Our aim is to find the biaxial strain in the (001) plane at which Al2SbAs (P-4m2) has a strain normal to the plane of 2.25 %, within 0.20 %. To this end we carry out a series of MACE-MPA-0 calculations in MACE 0.3.16. We should keep in mind that runs are possible only at -2, -1, +1 and +2 %.

We begin at -1 %, where the calculation yields 1.11 %.

So far the result is too low. Physics tells us that a crystal that is stretched in a plane usually gets thinner across it, and following that hint we move to -2 %, where the value comes out at 2.22 %.

Since this is within the tolerance of the target, the search ends at this point.